Can one of 12 crystals that contain silver reach a mean nearest-neighbour distance of 2.486 Å? A match within 0.020 Å counts. We test candidates one after another with PBE, run in GPAW 26.7.0.

For each candidate, the table shows its known mean atomic mass.

| candidate | mean atomic mass (u) |
|---|---|
| Ni3Cu2AgBi2 (Pmm2) | 103.6 |
| Na2AgAuTeSe (Pmm2) | 92.9 |
| Rb5Ag3 (P3m1) | 93.9 |
| ZnAg6Si (Pmm2) | 92.6 |
| Na3Ag5Se4 (P-43m) | 77.0 |
| AlCoAg (P3m1) | 64.6 |
| Co2NiAg (Pmm2) | 71.1 |
| Na3Ag2F5 (Immm) | 38.0 |
| CoAg3 (P-6m2) | 95.6 |
| Ag3SI (Pm-3m) | 96.5 |
| Al5AgS8 (F-43m) | 35.7 |
| Al3Co2Ag2 (Cm) | 59.2 |

Among crystals that contain silver, a higher mean atomic mass mostly goes with a larger mean nearest-neighbour distance, according to earlier results. The search uses this to pick the next candidate.

1. The first candidate is Rb5Ag3. Its mean nearest-neighbour distance comes out at 3.527 Å.
2. That is too high. So the next crystal should have a lower mean atomic mass. We pick Al5AgS8, with 35.7 u. It gives 2.362 Å.
3. A linear estimate points to a mean atomic mass near 41.9 u. The nearest remaining candidate is Na3Ag2F5, with 38.0 u. Its result is 2.375 Å.
4. Too low. Al3Co2Ag2 has a higher mean atomic mass, namely 59.2 u, so it comes next. It gives 2.490 Å.

That matches the target of 2.486 Å. The search ends here, after four runs.